We have 15 crystals that contain titanium and want the one whose formation energy is -0.7040 eV/atom, give or take 0.0600 eV/atom. Using PET-OMat-S in UPET 0.3.1, we compute the formation energy candidate by candidate. The table lists the mean nearest-neighbour distance of each candidate, as known from earlier calculations.

\begin{tabular}{lrr}
\hline
candidate & structure & mean nearest-neighbour distance (Å) \\
\hline
HfTiGe2 & Amm2 & 2.6601 \\
LiTi4CuS8 & F-43m & 2.3355 \\
TiSi3Ge4 & P-43m & 2.4581 \\
TiNbCu2 & P2/m & 2.6733 \\
Ti3CoNi4Si4 & Pm & 2.3584 \\
TiCo4Ir2W & Amm2 & 2.5611 \\
TiNb3N4 & Imm2 & 2.2114 \\
HfTi6N7 & I4/mmm & 2.1059 \\
Ti2InN & P6\_3/mmc & 2.3260 \\
ScTiSi & P4/nmm & 2.7330 \\
TiTaNb2Ru8 & R3m & 2.6870 \\
Ti2CrWC4 & R-3m & 2.1324 \\
TiSnS4 & P-4m2 & 2.4609 \\
HfTi3CN3 & R3m & 2.1629 \\
Ti2AlRu3 & P-3m1 & 2.6156 \\
\hline
\end{tabular}

Among crystals that contain titanium, a larger mean nearest-neighbour distance mostly goes with a higher formation energy, according to earlier results. That helps us pick the next candidate.

The first candidate is TiNbCu2, and its formation energy comes out as 0.0117 eV/atom. Too high, so we move to a smaller mean nearest-neighbour distance and try TiSi3Ge4 (2.4581 Å), which gives 0.2344 eV/atom. Contrary to the tendency, the result for TiSi3Ge4 moves away from the target. Other factors besides the mean nearest-neighbour distance matter, and we go on. Since the result is above the target, we pick HfTi6N7, with a smaller mean nearest-neighbour distance of 2.1059 Å. Result: -1.7747 eV/atom. The last two results, joined by a straight line, suggest a mean nearest-neighbour distance of about 2.2936 Å. Nearest among the rest is Ti2InN with 2.3260 Å, and it comes out at -1.1096 eV/atom. Too low, so we move to a larger mean nearest-neighbour distance and try Ti3CoNi4Si4 (2.3584 Å), which gives -0.7070 eV/atom. This crystal meets the target, and we stop after five runs.